**Crystals that contain indium: looking for a suitable basal-plane phonon-limited resistivity at 300 K**

Among 10 crystals that contain indium, the aim was to find one whose basal-plane phonon-limited resistivity at 300 K is 14 μΩ cm, give or take 1 μΩ cm. Each candidate was calculated in turn with PBEsol, using the unnamed plane-wave code. The table below gives the Drude plasma energy for each candidate, taken from earlier calculations.

| candidate | Drude plasma energy (eV) |
|---|---|
| In4AgAu (P4/mmm) | 7.46 |
| InNi2Au (P4/mmm) | 3.53 |
| In3AsN2 (P3m1) | 2.31 |
| In3Ni2 (P-3m1) | 5.16 |
| In3Pd2 (P-3m1) | 5.67 |
| In3Rh2 (P-3m1) | 5.46 |
| InCuAg2 (I-4m2) | 8.73 |
| In3Pt2 (P-3m1) | 5.23 |
| InCu2Sn (P-6m2) | 7.88 |
| Zn2InN (R-3m) | 5.18 |

Past results for crystals that contain indium show the Drude plasma energy and basal-plane phonon-limited resistivity at 300 K moving in opposite directions for the most part, with a higher Drude plasma energy generally meaning a lower basal-plane phonon-limited resistivity at 300 K. That shaped the order of the search. The search began with In4AgAu, giving 8 μΩ cm. That is too low, so the next candidate had a lower Drude plasma energy: In3Pd2, at 5.67 eV. It gave 8 μΩ cm. Too low, so I moved to a crystal with a lower Drude plasma energy, namely In3Ni2 (5.16 eV), which gave 6 μΩ cm. The result for In3Ni2 moved away from the target, against the rule of thumb, so the Drude plasma energy is clearly not all that counts. Being below the target, this pointed towards a lower Drude plasma energy, so I took InNi2Au next, with a Drude plasma energy of 3.53 eV, and got 13 μΩ cm. This crystal fits the target, so no further candidates needed checking.